### A search over the thickness of a film with (111) faces for a chosen net spin moment per atom of Fe (bcc)

Using PBEsol in VASP, we seek the thickness of a film with (111) faces for which the net spin moment per atom of Fe (bcc) comes to 2.670 μB, allowing a tolerance of 0.010 μB. All structures had previously been relaxed with PBE, a different method from the one used for the properties. Only the settings 4.1, 5.7, 7.4 and 9 Å were available for the calculations, and any answer must be drawn from them.

The first run, at 4.1 Å, gives 2.704 μB.

With the first run at a limit of the range and its value too high, the search could move in one direction only. It turned next to 7.4 Å, and the result was 2.569 μB.

With the target bracketed by the runs at 4.1 Å and 7.4 Å, the next calculation at 5.7 Å gives 2.673 μB.

This meets the target of 2.670 μB within the tolerance, and the search stops.